The aim is the strain along [001] under uniaxial stress at which Pb5Te3SeS (I4mm) has a band gap of 0.49 eV, to within 0.01 eV. Calculations use PBE in Quantum ESPRESSO 7.5. The choice is limited to -1.6, -0.8, 0, +0.8 and +1.6 %, since calculations are possible at these settings and at no others.

Starting at 0 %, the result is 0.52 eV.

That is too high, and one run does not show which way to go, so a second run follows at +1.6 %. It gives 0.56 eV.

Since the last step went the wrong way, the next run is at -0.8 %, on the opposite side. It gives 0.49 eV.

Since the result is within the tolerance, the search ends.